**Films that contain lanthanum: crystal with a given work function**

Target: a work function of 4.349 eV within 0.050 eV. Candidates: 13 films that contain lanthanum. Calculations: PBE, Quantum ESPRESSO, one at a time. Mean nearest-neighbour distance of the candidates, from earlier calculations:

| candidate | crystal structure | film | mean nearest-neighbour distance (Å) |
|---|---|---|---|
| LaIrSi3(100) | I4mm | 8.6 Å | 2.532 |
| SrLaBi(100) | I4/mmm | 7.3 Å | 3.399 |
| LaScSi(100) | I4/mmm | 6.5 Å | 2.918 |
| LaPd2As2(100) | I4/mmm | 6.5 Å | 2.650 |
| LaSbSe2O(100) | P4/nmm | 6.1 Å | 2.521 |
| LaPtGe(110) | I4_1md | 4.6 Å | 2.592 |
| LaRu2P2(101) | I4/mmm | 3.8 Å | 2.431 |
| LaAu2Si2(100) | I4/mmm | 6.6 Å | 2.634 |
| LaGa2(10-11) | – | 9 Å, Ga at the surface | 2.751 |
| La9Al2In(111) | – | 9 Å, Al at the surface | 3.384 |
| La3In(111) | – | 9 Å, In at the surface | 3.443 |
| LaCoSi(100) | P4/nmm | 6.1 Å | 2.482 |
| LaSe(001) | – | 9 Å, La at the surface | 2.967 |

The choice is guided by earlier results for films that contain lanthanum, in which those with a larger mean nearest-neighbour distance mostly have a smaller work function.

1. The first candidate is La9Al2In(111). Its work function: 2.986 eV.
2. Too low. Next candidate, smaller in mean nearest-neighbour distance: LaIrSi3(100) (2.532 Å), with 4.031 eV.
3. The result falls short of the target. Next: LaRu2P2(101), whose mean nearest-neighbour distance is smaller (2.431 Å). Result: 4.368 eV.

This crystal is the one sought, and the search ends.